## SiC (P6_3mc): adjusting the biaxial strain in the (0001) plane to reach a set strain normal to the plane

Problem: at which biaxial strain in the (0001) plane does the strain normal to the plane of SiC (P6_3mc) reach −0.26 %, within 0.03 %? We answer this with PBE calculations in SIESTA. Calculations are available only at the following settings: -1.5, -0.75, +0.75 and +1.5 %.

To start, we try −0.75 %, which gives 0.13 %. The value so far is too high. Because a crystal that is stretched in a plane usually gets thinner across it, the next setting should lie on the side this indicates, so we try +0.75 %. It gives −0.13 %.

The linear estimate from the last two runs is about +1.50 %. Taking the nearest setting, +1.5 %, we find −0.25 %. Since this result is within the tolerance of the target, no further run is needed.